Among 10 crystals of space group C2/m, we look for a band gap of 1.289 eV, within 0.090 eV, by computing one candidate at a time with optB88-vdW in SIESTA. A preceding relaxation with r2SCAN provides the crystal structures used here.

For every candidate, the mean atomic mass is already known and appears in the table below.

| candidate | mean atomic mass (u) |
|---|---|
| HfTaSi4 | 78.6 |
| Sc3AlN4 | 27.2 |
| TiTaSi4 | 56.9 |
| Y6Sc4GaInN12 | 44.4 |
| Y6ScInN8 | 50.3 |
| Ir5Ru | 177.0 |
| Ta2Nb2V3N7 | 57.0 |
| TaNO | 70.3 |
| TaGaO4 | 52.4 |
| Ta2NbW2C5 | 88.3 |

The choice of candidates follows a trend seen in earlier results for crystals of space group C2/m. In these, a higher mean atomic mass usually comes with a smaller band gap. We start with TaNO and obtain a band gap of 2.186 eV. The result lies above the target, which points to Ta2NbW2C5 with its higher mean atomic mass of 88.3 u. It yields 0.000 eV. A linear estimate from the last two results places the target near a mean atomic mass of 77.7 u. The nearest remaining candidate, HfTaSi4 with 78.6 u, yields 0.000 eV. After three runs, we close the search without a suitable crystal. To meet the target of 1.289 eV, the crystal needs a mean atomic mass between 70.3 u and 78.6 u according to the data and the search rule. No remaining candidate falls in this interval, and TaNO comes closest at 2.186 eV.